In-plane stress of TiW (CsCl type) as a function of biaxial strain in the (001) plane

At which biaxial strain in the (001) plane does the in-plane stress of TiW (CsCl type) reach -1.61 GPa, within 0.20 GPa? We answer this with calculations using PW91 in ABINIT 10.8.3. Only the following settings can be used in a run: -1, -0.5, +0.5 and +1 %.

The first run, at +0.5 %, gives 0.80 GPa.

The next run uses -1 % and gives -1.62 GPa. This choice follows from two facts: the value so far is too high, and more stretching needs more tensile stress.

The run at -1 % gives -1.62 GPa and meets the target. In total, two runs were made.